At what biaxial strain in the (100) plane does the volume per atom of NiCu (P4/mmm) reach 11.53 Å³, within 0.03 Å³? Calculations with PBE in the unnamed code are used to answer this. The available settings are limited to 0, +1.5, +3 and +4.5 %.

The first run, at 0 %, gives 11.34 Å³. It is known that stretching a crystal usually gives it more volume. With the value so far too low, the search moves to +1.5 %, which yields 11.55 Å³.

This run is within the tolerance, and the search concludes after two runs. By interpolation, the setting for exactly 11.53 Å³ is about +1.36 %.